The task is to determine at which share of W replaced by Te the mean nearest-neighbour distance of W3MoO12 (P4/mmm) comes to 1.928 Å within 0.001 Å. Each run is a MACE-MPA-0 calculation in MACE. Only the settings 0, 33.3, 66.7 and 100 % are open to calculation, so the search proceeds over this list alone.

The first run, at 66.7 %, gives 1.916 Å. The value is below the target. Since one run alone does not show the direction, we try 0 % next and obtain 1.928 Å. That is close enough to 1.928 Å to meet the tolerance, and the search is therefore finished.